The target was a volume per atom of 12.84 Å³ for Al4Ni3Pt (P4/mmm), with a tolerance of 0.01 Å³, and the setting to find was the biaxial strain in the (001) plane. All runs used PBE in VASP 6.6.1. Runs were possible at 0, +0.8, +1.6 and +2.4 % and at no other settings.

My first run was at 0 %. It gave 12.77 Å³. The result so far was too low, and stretching a crystal usually gives it more volume. That pointed to +0.8 % as the next setting, which gave 12.81 Å³.

A straight line through the last two runs reached the target at about +1.40 %. The nearest available setting was +1.6 %, which gave 12.84 Å³. With 12.84 Å³ at +1.6 %, the target of 12.84 Å³ was met, after three runs.